We look for the strain along [11-20] under uniaxial stress that brings the volume per atom of Cd5Te4S (R3m) to 34.09 Å³, to within 0.02 Å³, with PET-OMat-S calculations run in UPET. The available settings are -1.6, -0.8, 0, +0.8 and +1.6 %, and no others.

At 0 %, the first result is 34.20 Å³. The value so far is too high. Since stretching a crystal usually gives it more volume, the next setting is -0.8 %, which gives 34.10 Å³. That meets the target 34.09 Å³ within the tolerance. Search complete after two runs.